Which biaxial strain in the (001) plane gives ZrCu (Cm) a volume per atom of 17.218 Å³? A result within 0.010 Å³ counts as a hit. Runs are made with r2SCAN in VASP 6.6.1. The runs are limited to -1, -0.5, 0, +0.5 and +1 %.

We begin with 0 %. This gives 17.366 Å³. The last result was too high. The next step follows from the fact that stretching a crystal usually gives it more volume. We therefore try -0.5 %. The run gives 17.296 Å³. A straight line through the last two runs reaches the target at about -1.06 %. The nearest available setting is -1 %. It gives 17.219 Å³. The tolerance is met. The search took three runs in total.